This search uses LDA in VASP to find the strain along [100] under uniaxial stress at which Al2In2PN3 (Pmm2) reaches a volume per atom of 14.607 Å³ within 0.010 Å³. Only a fixed set of settings is available for the runs, namely -1.5, 0, +1.5 and +3 %.

To start, we try -1.5 %, which gives 14.464 Å³. The result so far is too low. Since stretching a crystal usually gives it more volume, the next setting should lie on the side that corrects this, so we ran 0 %, which gave 14.536 Å³. A linear estimate from the last two runs puts the target at roughly +1.5 %. The nearest setting available is +1.5 %, and the run there yields 14.605 Å³. This meets the target within the tolerance, and the search stops here. All together, three runs were made.